Goal: find, among 17 crystals of space group Imm2, a crystal with a formation energy of −1.1032 eV/atom, within 0.0600 eV/atom. We run PBEsol in SIESTA on one candidate at a time.

For each candidate, the volume per atom is already known from earlier calculations, as shown in the table.

```
candidate   volume per atom (Å³)
HfVP2                      15.38
In3As2P                    27.57
NbCd2C2                    18.57
LaZn2Si2                   18.19
Si4Ge3Sn3                  25.25
Ga2BAs2P                   18.76
Ge9Sn                      24.56
Ga2InSbAs2                 26.89
AlW2Mo2S8                  17.38
MgCd2O3                    14.81
Si3Ge3Sn4                  26.87
TaNbP2                     15.54
GaIn2Sb2As                 30.70
GeSnPb                     33.29
AlCuAg                     14.21
MgCo2O3                    11.36
Cu2GeSe3                   22.02
```

For crystals of space group Imm2, a larger volume per atom has mostly gone with a higher formation energy in earlier results, so that's a useful guide here. We begin with AlW2Mo2S8 and get a formation energy of −1.0148 eV/atom. Since the result is above the target, we pick TaNbP2 with its smaller volume per atom of 15.54 Å³. That gives −1.0665 eV/atom. This crystal fits, and the search ends after two runs.